For Sr2TiNbO6 (P4/mmm), the question is which strain along [001] under uniaxial stress yields a transverse strain of −0.20 %, within 0.04 %. The answer is sought through MACE-MPA-0 calculations performed with MACE 0.3.16. Calculations are available only at the following settings: -1.6, -0.8, +0.8 and +1.6 %.

The run at +1.6 % returns −0.36 %.

At this stage the result is too low. It is known that a crystal that is stretched in one direction usually shrinks across it. The search therefore moves to −0.8 %, where the value is 0.19 %.

A straight line through the last two runs reaches the target at about +0.90 %. The nearest available setting, +0.8 %, gives −0.18 %.

The search is complete after three runs: +0.8 % gives −0.18 %, meeting the target.